To find a crystal with a density of 11.44 g/cm³, within 0.40 g/cm³, among 15 crystals of space group R-3m, we calculate the density of the candidates one by one, with PBEsol in VASP. For every candidate we already have the mean atomic mass, and the table gives it.

```
candidate   mean atomic mass (u)
YMg2B6                     22.49
ScZrC2                     40.05
BAs                        42.87
Mn2GaCo4Pb                 77.82
In2Fe3                     79.43
LiScF4                     21.31
AlP                        28.98
GaAs                       72.32
Cu4Au                      90.23
Cu5Ir                      84.99
AlBN2                      16.45
WMo3                      117.92
FePdSi4                    45.77
Al2FeCo4W                  66.17
Hf3Mo2N5                   79.74
```

For crystals of space group R-3m, earlier results suggest that where the mean atomic mass is higher, the density is mostly higher as well. That points us toward the next candidate.

First we calculate Cu5Ir and obtain 10.98 g/cm³.

That is too low, so we turn to a crystal with a higher mean atomic mass: Cu4Au, whose mean atomic mass is 90.23 u. It gives 11.67 g/cm³.

The search is complete after two runs, since this crystal meets the requirement.